Among 15 films that contain niobium, we look for a density of states near the Fermi level of 0.69 states/eV per atom, within 0.03 states/eV per atom. Calculations with PBE in GPAW test the candidates one after another. Earlier calculations give the mean nearest-neighbour distance of each candidate. The table lists them.

| candidate | crystal structure | film | mean nearest-neighbour distance (Å) |
|---|---|---|---|
| NbW2Si6(001) | C2/m | 9.0 Å | 2.541 |
| TaNbCN(010) | Cm | 4.5 Å | 2.098 |
| TaNb2C3(10-10) | P-3m1 | 5.5 Å | 2.053 |
| TaNbSe8(100) | P422 | 12.0 Å | 2.599 |
| TaNbN(100) | P4/nmm | 4.7 Å | 2.079 |
| Nb2W5Mo3(100) | – | 8 Å, Nb at the surface | 2.676 |
| Ta2Nb3(110) | – | 12 Å, Ta at the surface | 2.800 |
| TaNbP2(11-20) | P-6m2 | 5.0 Å | 2.508 |
| TaNbSi(11-20) | P3m1 | 8.4 Å | 2.508 |
| Nb9W2(111) | – | 10 Å, W at the surface | 2.685 |
| NbMo(110) | CsCl type | 6.8 Å | 2.748 |
| TaNb3O8(010) | Cmmm | 3.5 Å | 1.971 |
| TiNbGe2(010) | Cmmm | 4.8 Å | 2.635 |
| ZrNbC2(11-20) | R-3m | 9.7 Å | 2.176 |
| TaNbAsP(010) | Imm2 | 5.2 Å | 2.507 |

Earlier results for films that contain niobium show a trend. Those with a larger mean nearest-neighbour distance mostly have a higher density of states near the Fermi level. This guides the choice. We start with NbW2Si6(001). The result is 0.52 states/eV per atom. That is too low. So a crystal with a larger mean nearest-neighbour distance comes next: Nb9W2(111), whose mean nearest-neighbour distance is 2.685 Å. It gives 1.11 states/eV per atom. A straight line through the last two results puts the target at a mean nearest-neighbour distance of about 2.582 Å. Of those left, TaNbSe8(100) comes nearest, at 2.599 Å. It gives 0.42 states/eV per atom. Linear estimate: mean nearest-neighbour distance near 2.633 Å. Of the remaining crystals, TiNbGe2(010) is closest (2.635 Å). The calculation gives 0.71 states/eV per atom. That is close enough to 0.69 states/eV per atom. The search ends after four runs.